Using UPET with PET-OMat-S, we looked for the biaxial strain in the (001) plane at which Ta5Si3 (I4/mcm) attains an in-plane stress of 6.3 GPa, accepting results within 0.7 GPa. Runs are available at -1.6, -0.8, +0.8 and +1.6 % and at no other settings.

At -1.6 %, the starting point, the result is -7.2 GPa.

The value so far is too low. Since more stretching needs more tensile stress, the next run moved to +0.8 %, which gave 3.2 GPa.

A straight line through the last two runs reaches the target at about +1.52 %. The nearest available setting is +1.6 %, which gives 6.3 GPa.

This meets the target of 6.3 GPa within the tolerance, which concludes the search.